Calculations with r2SCAN in the unnamed code are used to find the biaxial strain in the (001) plane at which TiO2 (I4_1/amd) has a strain normal to the plane of -2.0 %, to within 0.4 %. Calculations are available for -3, -1.5, +1.5 and +3 % only.

The search is started at -1.5 %, which gives 2.3 %. It is known that a crystal that is stretched in a plane usually gets thinner across it. As the current value is too high, +3 % is run next and gives -3.7 %.

From the last two runs, a straight line suggests about +1.7 %. The closest setting available is +1.5 %, which yields -2.0 %. This result lies within the tolerance, so no further runs are made.